The search covers 15 crystals of space group I-42d. The target is a melting point of 806 K with a tolerance of 30 K, and each candidate is calculated singly with PBEsol in VASP 6.6.1. A machine-learned potential gave a first melting point, which was then corrected to PBEsol.

The table below lists the shear modulus for each candidate. These values come from earlier calculations.

| candidate | shear modulus (GPa) |
|---|---|
| CdGeP2 | 37 |
| GaCuS2 | 38 |
| AlCuS2 | 36 |
| ZnSiAs2 | 44 |
| GaAgTe2 | 18 |
| ZnSiP2 | 55 |
| CdSiAs2 | 32 |
| ZnGeAs2 | 40 |
| CdGeAs2 | 29 |
| CuInS2 | 27 |
| ZnSnAs2 | 32 |
| GaCuSe2 | 31 |
| CdSnAs2 | 24 |
| GaCuTe2 | 27 |
| ZnGeP2 | 51 |

Earlier work on crystals of space group I-42d links the shear modulus to the melting point. Where the shear modulus is higher, the melting point is mostly higher as well. This guides the selection. For the first candidate, CuInS2, the melting point is 1132 K. The target lies below this value. The next crystal should have a lower shear modulus, and GaAgTe2, at 18 GPa, is chosen. Its result is 789 K. It meets the target of 806 K within the tolerance. The search ends after two runs.